## Finding a crystal with a given density among crystals that contain carbon

Using GPAW 26.7.0 with revPBE, the density was computed candidate by candidate to find which of 14 crystals that contain carbon comes to 7.571 g/cm³ within 0.200 g/cm³. For each candidate, the known mean atomic mass is given in the following table.

```
candidate,mean atomic mass (u)
ZrWC2 (P-6m2),74.8
SiC (P3m1),20.0
Zr6AlSiC4 (P-6m2),54.2
MgTl2C2 (P-3m1),91.4
Y3InC (Pm-3m),78.7
Nb6AlSiC4 (P-6m2),55.0
NbC (rock salt),52.5
ZrZnAgC2 (I-4m2),57.7
NbC (P6_3/mmc),52.5
SiGePb2C4 (P3m1),70.4
HfWC (P3m1),124.8
TiTaCN (P3m1),63.7
Y3GaC (Pm-3m),69.7
SnC (wurtzite),65.4
```

Since, for crystals that contain carbon, a higher mean atomic mass has mostly been found together with a higher density, this trend served as a guide for the choice. For MgTl2C2, the first candidate, the result is 8.439 g/cm³. As the value is above the target, ZrWC2 is chosen next for its lower mean atomic mass of 74.8 u, and it gives 10.420 g/cm³. With ZrWC2, the result departs from the target instead of approaching it, so the mean atomic mass cannot be the only factor. As the value is above the target, NbC (P6_3/mmc) is chosen next for its lower mean atomic mass of 52.5 u, and it gives 6.552 g/cm³. A linear estimate from the last two results places the target near a mean atomic mass of 58.4 u, so ZrZnAgC2, at 57.7 u the closest among those left, is calculated next. It yields 4.919 g/cm³. Against the expectation from the mean atomic mass, ZrZnAgC2 moves the result away from the target, showing that other factors matter as well. Since the value is below the target, the next choice is SiGePb2C4, whose mean atomic mass is higher at 70.4 u. The result is 7.748 g/cm³. Because this result lies within the tolerance, this crystal is the one sought, identified after five runs.